A chosen surface energy sought among films that contain tin

The question was which of 12 films that contain tin has a surface energy of 1.7 J/m², within 0.1 J/m². The surface energy was calculated with MACE-MPA-0 in MACE, for one candidate at a time. For each candidate the mean nearest-neighbour distance was known beforehand from earlier calculations, as shown in the following table.

```
candidate	crystal structure	film	mean nearest-neighbour distance (Å)
SnO2(001)	rutile	8.1 Å	2.029
Ni3Sn2Sb2(001)	C2/m	10.4 Å	2.578
CdSnAs2(11-20)	R-3m	6.0 Å	2.672
MgSnAs2(11-20)	R3m	8.6 Å	2.610
Sr2HfSnO6(100)	I4/m	5.7 Å	2.101
Si3SnC4(11-20)	P3m1	6.4 Å	1.862
GeSnTeSe(11-20)	R3m	10.5 Å	2.722
LaNi2SiSn(100)	I4mm	6.4 Å	2.469
ZnSnO3(001)	C2/m	17.7 Å	1.981
Sn3Te2Se(010)	C2/m	6.6 Å	3.041
Mn3Sn(0001)	P6_3/mmc	4.3 Å	2.654
CuSnAs2(110)	I-42d	6.2 Å	2.504
```

For films that contain tin, a larger mean nearest-neighbour distance has been found in earlier results to go mostly with a lower surface energy. The choice was guided by this.

1. The first calculation was done for GeSnTeSe(11-20) and gave a surface energy of 0.3 J/m².
2. Too low, so the search moved to a smaller mean nearest-neighbour distance, choosing ZnSnO3(001) at 1.981 Å. It gave 0.6 J/m².
3. To bring the result up, Si3SnC4(11-20) was taken next, as its mean nearest-neighbour distance of 1.862 Å is smaller. It gave 1.8 J/m².

This agrees with the target of 1.7 J/m² within the tolerance, and the search was concluded with this crystal. In total, three runs were made.